## Picking one crystal from crystals that contain carbon by its density

This search goes through 10 crystals that contain carbon, one at a time, until one shows a density of 10.49 g/cm³ within 0.30 g/cm³. Method: SevenNet-0 in SevenNet.

Candidates with their known mean atomic mass:

```
candidate,mean atomic mass (u)
NbAlMoC (P-6m2),57
Ti4C3N (Pm-3m),30
ZrTa2C3 (P2_1/m),82
TaVCN (R-3m),64
TiSi3C4 (P3m1),23
ZrHf5C2 (C2),126
TaSi4C5 (R3m),35
TiCrC2 (P4/mmm),31
SnCO4 (P2),32
TaWCN (R3m),98
```

Earlier results for crystals that contain carbon show that those with a higher mean atomic mass mostly have a higher density. This guides the choice.

The first candidate is SnCO4. Its density comes out as 4.78 g/cm³. That is below the target, so the next candidate should have a higher mean atomic mass: ZrTa2C3, whose mean atomic mass is 82 u. It gives 11.47 g/cm³. A straight line through the last two results puts the target at a mean atomic mass of about 75 u. Of those left, TaVCN comes nearest (64 u) and gives 10.67 g/cm³. The search ends here, with this crystal as the answer.